We seek the biaxial strain in the (001) plane at which ZrFe2Si2 (I4/mmm) attains a volume per atom of 13.57 Å³ to within 0.03 Å³, determining it through rev-vdW-DF2 calculations in CP2K 2026.2. In practice this question can only be addressed at -2.4, -1.2, 0, +1.2 and +2.4 %, since these are the only settings at which runs are possible.

The first run, at 0 %, gives 13.72 Å³. The result so far was too high, and since stretching a crystal usually gives it more volume, the next run used −2.4 %, which gave 13.41 Å³. Drawing a straight line through the last two points suggests roughly −1.2 %, so the run is made at the nearest setting, −1.2 %, which yields 13.57 Å³. As this result falls within the tolerance around the target of 13.57 Å³, the search stopped at this point.